Screening of crystals of four elements for a target band gap

Among 13 crystals of four elements, a crystal with a band gap of 1.80 eV ± 0.20 eV is sought. Candidates are calculated one by one with r2SCAN in the unnamed code. Candidates and their known mean atomic mass:

| candidate | structure | mean atomic mass (u) |
|---|---|---|
| GaIn2AsP2 | Cm | 72.71 |
| CoNi2RuSi8 | R-3m | 41.84 |
| K2TaNbO6 | Fm-3m | 44.80 |
| Cu3Ag6Pd3Sn4 | Cm | 102.00 |
| La2ScInO6 | P2_1/c | 53.36 |
| Ti3TaSi2Ge2 | Pmmm | 65.75 |
| AlCoCuRu | P4mm | 62.63 |
| ZnAlGaO4 | R3m | 32.30 |
| Pb6Te3SeS2 | Pmmm | 147.42 |
| SrSc2ZrO6 | P4/mmm | 36.48 |
| Ba2CeRuO6 | Fm-3m | 61.18 |
| NaLiCO3 | P6_3/mmc | 14.99 |
| In6Sb3As2P | Cm | 102.92 |

The selection uses a trend seen in earlier results for crystals of four elements: a higher mean atomic mass mostly comes with a smaller band gap.

The first candidate is CoNi2RuSi8. Its band gap comes out as 0.00 eV. Since the result falls short of the target, the search turns to NaLiCO3, whose mean atomic mass is lower, at 14.99 u. Its result is 3.77 eV. From the last two results, a linear estimate places the target at a mean atomic mass of about 29.02 u. The candidate nearest to this is ZnAlGaO4, with a mean atomic mass of 32.30 u. It gives 2.52 eV. The result is too high. SrSc2ZrO6, with a higher mean atomic mass of 36.48 u, follows and gives 1.69 eV. With a deviation from 1.80 eV inside the tolerance, this crystal is the one sought.